The target is a formation energy of -0.47 eV/atom, within 0.10 eV/atom. The candidates are 16 crystals that contain aluminium. One candidate at a time is calculated with PBEsol in CP2K. Earlier calculations give the volume per atom of each candidate. The table lists these values.

| candidate | structure | volume per atom (Å³) |
|---|---|---|
| YAl2GaO6 | R3 | 10.2 |
| AlAg | CsCl type | 16.5 |
| Ti2TaNbAl8 | Cm | 15.9 |
| YAlN2 | P3m1 | 14.3 |
| TiAlPt2 | P4/mmm | 14.6 |
| Al3Pt2 | P-3m1 | 16.0 |
| ScAlN2 | Pmm2 | 9.9 |
| Al3CuIr | P3m1 | 15.4 |
| Al2GaInAs3P | Amm2 | 24.0 |
| AlAuS2 | P-3m1 | 17.1 |
| ScAlGeO | R-3m | 16.2 |
| Al2GaInO6 | R3 | 9.8 |
| SrAlGaGe2O8 | P3 | 15.2 |
| Al3NiRu2 | P-3m1 | 12.8 |
| La3TiAl2O9 | Cmmm | 11.3 |
| TiTaAl6 | Cmmm | 15.7 |

Among crystals that contain aluminium, a larger volume per atom mostly goes with a higher formation energy. This rule comes from earlier results. It is used to pick the next candidate.

1. The calculation for ScAlN2 comes first. Its formation energy is -1.69 eV/atom.
2. This is below the target. The next candidate should have a larger volume per atom. The choice is YAlN2 (14.3 Å³), which gives -1.36 eV/atom.
3. The result falls short. Next comes AlAuS2, with a larger volume per atom of 17.1 Å³. The calculation gives -0.43 eV/atom.

The crystal matches the target within the tolerance. No further candidates are needed.